The density of VPbO3 (P4mm) depends on the biaxial strain in the (110) plane. We seek the setting that gives 7.538 g/cm³, within 0.010 g/cm³, using calculations with r2SCAN in VASP 6.6.1. The admissible settings for a run are -0.8, 0, +0.8 and +1.6 %. No other values can be treated.

The first run, at +0.8 %, gives 7.340 g/cm³. We know from physics that stretching a crystal usually lowers its density. With the present value too low, the appropriate next setting is 0 %, and the calculation there gives 7.439 g/cm³. From a linear estimate based on the last two runs, the target should be reached at about -0.80 %. The run at -0.8 %, the nearest possible setting, gives 7.535 g/cm³. The result therefore meets the target within the tolerance. In total, three runs were needed.

We now collect the runs described above in a single table, keeping the order in which they were made.

| strain (%) | density (g/cm³) |
|---|---|
| 0.8 | 7.340 |
| 0 | 7.439 |
| -0.8 | 7.535 |